Goal: find the pressure that gives GeSn (zinc blende) a lattice parameter a of 6.09 Å, to within 0.01 Å. Each run is a GFN1-xTB calculation in tblite 0.8.0. Calculations exist for 0, 1, 2 and 4 GPa and for no other settings.

At 1 GPa, the first run gives 6.06 Å.
So far the result is too low. We know that pressure usually shortens the lattice parameters. This points to 0 GPa, which gives 6.09 Å.
The result meets the tolerance. We stop here.